The goal is the pressure that brings the linear thermal expansion coefficient at 300 K of ZnO (rock salt) to 9.3 ×10⁻⁶/K, within 0.2 ×10⁻⁶/K. We calculate with PBEsol in VASP. For this question, the data set offers runs at 0, 3, 6 and 12 GPa and nowhere else.

We start at 6 GPa and obtain 11.1 ×10⁻⁶/K.

Too high, but one run leaves the direction unknown. We therefore run at 3 GPa, which yields 12.3 ×10⁻⁶/K.

The last two runs, joined by a straight line, point to about 10.5 GPa. The closest available setting, 12 GPa, gives 9.3 ×10⁻⁶/K.

At 12 GPa, with 9.3 ×10⁻⁶/K, the search reaches its target of 9.3 ×10⁻⁶/K. It takes three runs.

Here, in chronological order, are all the runs covered above.

| pressure (GPa) | linear thermal expansion at 300 K (×10⁻⁶/K) |
|---|---|
| 6 | 11.1 |
| 3 | 12.3 |
| 12 | 9.3 |